To identify the biaxial strain in the (110) plane giving a band gap of 3.80 eV (tolerance 0.01 eV) for ZrO2 (P4_2/nmc), we performed PBE calculations in Quantum ESPRESSO at several settings. Runs are available at -3.6, -2.4, -1.2 and 0 % and at no other settings.

At 0 %, the calculated value is 4.03 eV.

Since the first run was made at an extreme setting and the value obtained was too high, the remaining settings all lie on one side. Of these, −1.2 % is the next, and it gives 3.99 eV.

This moves towards the target but does not reach it. Continuing in the same direction to −2.4 % yields 3.91 eV.

A straight line through the last two runs reaches the target at about −4.1 %. The nearest available setting is −3.6 %, which gives 3.79 eV.

This meets the target of 3.80 eV: at −3.6 %, the value is 3.79 eV. In total, four runs were required.